### Finding the share of Ni replaced by Pd at which NiPtSi2 (Pm) reaches a set formation energy

Problem: at which share of Ni replaced by Pd does the formation energy of NiPtSi2 (Pm) reach -0.659 eV/atom, within 0.002 eV/atom? Calculations with PBEsol in VASP answer this. Runs can be done only at 0, 25, 50, 75 and 100 %.

The first run, at 100 %, gives -0.694 eV/atom. Result of the first run: too low, at an extreme setting. That leaves the settings on one side only. Next: 75 %, which gives -0.683 eV/atom.

Drawing a straight line through the last two results puts the target at about 20 %, so 25 % is run next and gives -0.672 eV/atom. The value moved toward the target without reaching it. Going further, to 0 %, gives -0.659 eV/atom. Since this lies within the tolerance of the target value, no further runs are needed.